The question here is at which biaxial strain in the plane normal to [111] the pressure of InP (zinc blende) reaches -0.4 GPa, to within 0.1 GPa. We answer it with r2SCAN calculations in the unnamed code. Only a fixed set of settings is available for the runs, namely +0.42, +0.83, +1.25, +1.67, +2.08 and +2.5 %.

Our first calculation is at +2.08 %. The result is -1.9 GPa. The result so far is too low. Since stretching a crystal lowers the pressure in it, the next setting should lie on the side that corrects this, so we ran +1.67 %, which gave -1.5 GPa. The last two runs define a straight line, and it meets the target at about +0.54 %. Since +0.42 % is the nearest setting we can use, we run there and find -0.4 GPa. This result meets the target within the tolerance, so we stopped the search at this point.